This search concerns TiWC (P3m1) and its lattice parameter a. The target is 3.0012 Å, with a tolerance of 0.0020 Å. The setting to vary is the pressure, and the runs use r2SCAN in VASP. The available settings are limited to 0, 2.5, 5 and 10 GPa.

We begin with a run at 5 GPa. This gives 2.9824 Å.

The last value was too low. It is known that pressure usually shortens the lattice parameters. We therefore try 0 GPa. With this setting the result is 3.0011 Å. This value is close enough to 3.0012 Å. The search ends after two runs.